Calculations with CP2K 2026.2 at the rev-vdW-DF2 level were carried out candidate by candidate to find which of 12 crystals that contain tin has a mean nearest-neighbour distance of 2.0054 Å within 0.0300 Å. Each candidate's mean atomic mass, known in advance, is listed below.

| candidate | structure | mean atomic mass (u) |
|---|---|---|
| ZnSnO3 | R3c | 46.4 |
| Nb2Sn3S10 | C2/m | 57.5 |
| ZnCu2SnSeS3 | P1 | 60.8 |
| SiGe4SnN8 | C2/m | 39.2 |
| TiSnS4 | C2/m | 49.1 |
| Cs2GeSnBr2Cl4 | I4/mmm | 75.9 |
| Hf3SnS8 | P-4m2 | 75.9 |
| SiSnC2 | R3m | 42.7 |
| GeSn3O8 | Cmmm | 46.4 |
| MoSn3Se8 | P-3m1 | 90.3 |
| HgSnTeSe | P-6m2 | 131.5 |
| Nb6IrSn | Pm-3 | 108.5 |

In earlier results for crystals that contain tin, crystals with a higher mean atomic mass mostly had a larger mean nearest-neighbour distance as well, which guides the selection here.

1. The first candidate is Cs2GeSnBr2Cl4, with a calculated mean nearest-neighbour distance of 2.9353 Å.
2. The value lies above the target, and the next candidate, SiGe4SnN8, has a lower mean atomic mass of 39.2 u. It yields 1.9538 Å.
3. On a linear estimate, the target should be met at a mean atomic mass near 41.1 u. SiSnC2, with a mean atomic mass of 42.7 u, is the nearest of the remaining crystals and gives 1.8312 Å.
4. This result for SiSnC2 goes against the rule of thumb, moving away from the target, and so the mean atomic mass cannot be all that matters. As the result is too low, Nb2Sn3S10 was taken next because of its higher mean atomic mass, 57.5 u, and it gives 2.4904 Å.
5. Being too high, this led us to a candidate with a lower mean atomic mass, namely ZnSnO3 (46.4 u), for which the calculation gives 2.0164 Å.

This crystal is therefore the one that was looked for, and the search ends after five runs.